We look for the biaxial strain in the (010) plane at which GaAlN2 (Pm) has a band gap of 2.701 eV. A result within 0.030 eV of this counts as a match. All runs use PBEsol in VASP. Before we look for an answer, keep in mind that calculations can only be run at a fixed set of settings, namely -2.4, -1.2, 0, +1.2 and +2.4 %.

To start, we run the calculation at 0 %. It gives 2.926 eV. So far the value is too high. To learn which way to move, we need a second point, and we take it at +2.4 %. The result is 2.465 eV. The last two runs define a straight line, and that line reaches the target near +1.2 %. The closest setting on offer is +1.2 %. It gives 2.701 eV. This is close enough to the target of 2.701 eV, so the search ends after three runs.